At which biaxial strain in the (11-20) plane does the minimum direct gap of CdSnO3 (R32) reach 0.49 eV, to within 0.01 eV? Calculations with PBEsol in GPAW 26.7.0 can answer that. Runs are possible at -1.6, -0.8, 0, +0.8 and +1.6 %, and at no other settings.

The first run, at +0.8 %, gives 0.54 eV. Too high, then. To learn which way the value moves, a second calculation at 0 % follows, and it yields 0.60 eV. A straight line through the last two runs reaches the target at about +1.47 %. The nearest available setting is +1.6 %, which gives 0.49 eV. With that, the target of 0.49 eV is met within the tolerance after three runs.

For reference, the following table collects each run from the account above, in the order it was done.

\begin{tabular}{lr}
\hline
strain (\%) & minimum direct gap (eV) \\
\hline
0.8 & 0.54 \\
0 & 0.60 \\
1.6 & 0.49 \\
\hline
\end{tabular}